The aim here is to find the biaxial strain in the (0001) plane at which TiPt2Se6 (P-3m1) has an in-plane stress of 1.8 GPa, give or take 0.4 GPa. Each run uses PBE+D3(BJ) in VASP. Runs can be done only at -2.4, -1.2, +1.2 and +2.4 %, and at no other settings.

We start at -2.4 %, which gives -4.0 GPa. The value so far is too low. Since more stretching needs more tensile stress, the next run uses -1.2 %, which gives -2.0 GPa.

By a linear estimate from the last two points, the target sits at about +1.1 %. The run at +1.2 %, the closest available, gives 1.9 GPa. Close enough to 1.8 GPa, so no further runs are needed.

For reference, the runs described so far are collected below in the order in which they were made.

| strain (%) | in-plane stress (GPa) |
|---|---|
| -2.4 | -4.0 |
| -1.2 | -2.0 |
| 1.2 | 1.9 |